# Setting the density of ZrNbP (Pnma) through the biaxial strain in the (001) plane

This workflow searches for the biaxial strain in the (001) plane that brings the density of ZrNbP (Pnma) to 7.055 g/cm³ (tolerance 0.020 g/cm³). Each run is a PET-MAD-S 1.6 calculation in UPET 0.3.1. No intermediate settings are available, as runs are limited to -2.4, -1.2, 0, +1.2 and +2.4 %.

At -2.4 %, the initial run yields 7.186 g/cm³.

Because stretching a crystal usually lowers its density and the current value is too high, the workflow selects -1.2 % as the next setting. It returns 7.062 g/cm³.

This meets the target of 7.055 g/cm³ within the tolerance, which concludes the search.